Runs with PBE in the unnamed code are used to determine the strain along [010] under uniaxial stress at which MgZn7O8 (Pm) has a transverse strain of 0.32 %, within 0.06 %. Results can only be obtained for -1.6, -0.8, +0.8 and +1.6 %.

At +0.8 %, the first calculation gives -0.28 %. At this stage the result is too low. It is known that a crystal that is stretched in one direction usually shrinks across it, so the search moved to -1.6 %, which gave 0.55 %. A linear estimate from the last two runs puts the target at roughly -0.93 %. The closest setting available is -0.8 %, and it gives 0.28 %. This lies within the tolerance, so the search ends here.